The question is which share of S replaced by Te brings the Poisson's ratio of CaS (rock salt) to 0.232 within 0.001. It is answered by runs with PBEsol in Quantum ESPRESSO. The available settings are limited to 0, 25, 50 and 100 %.

The first run is at 100 % and gives 0.240. The first run used a setting at one end of the range. Its value was too high. Only settings on one side remain. The next run uses 25 %. It gives 0.227. By a straight line through the last two results, the target lies at about 54 %. The nearest setting available is 50 %. There the result is 0.232. The result is close enough to the target. No further runs are needed.